For NaIO4 (I4_1/a), the question is at which biaxial strain in the (001) plane the volume per atom reaches 14.190 Å³, within 0.050 Å³. Calculations with optB88-vdW in CP2K 2026.2 answer it one run at a time. It helps to keep in mind that the calculations cover just -3, -1.5, 0, +1.5 and +3 %, and nothing beyond these settings.

The first run, at 0 %, gives 14.474 Å³. It is known that stretching a crystal usually gives it more volume. Because the result obtained so far is too high, the next run uses -1.5 %, and it yields 14.216 Å³. The target of 14.190 Å³ has now been reached closely enough, and the search finishes after two runs.